Problem: 10 crystals with the zinc-blende structure are candidates for a volume per atom of 23.66 Å³, within 1.00 Å³. We calculate them one by one with GFN1-xTB in tblite. Known beforehand is the mean atomic mass of every candidate:

| candidate | mean atomic mass (u) |
|---|---|
| BiTe | 168.3 |
| BiSe | 144.0 |
| GeSn | 95.7 |
| BeSe | 44.0 |
| AlAs | 51.0 |
| InP | 72.9 |
| TiC | 29.9 |
| BAs | 42.9 |
| CuCl | 49.5 |
| CuI | 95.2 |

For crystals with the zinc-blende structure, earlier results show that those with a higher mean atomic mass mostly have a larger volume per atom, so the choice follows mean atomic mass.

Candidate 1 is BiSe, which gives 38.08 Å³. The result is above the target, so we move to a lower mean atomic mass and take InP, at 72.9 u. Result: 26.66 Å³. A straight line through the last two results puts the target at a mean atomic mass of about 54.2 u. Of the crystals left, AlAs comes nearest (51.0 u), and it gives 21.68 Å³. Solution. To reach 23.66 Å³, the wanted crystal would need a mean atomic mass between 51.0 u and 72.9 u, as follows from the results and the search rule. No untried candidate falls in this interval, and the search closes here. The closest value obtained was 21.68 Å³, for AlAs.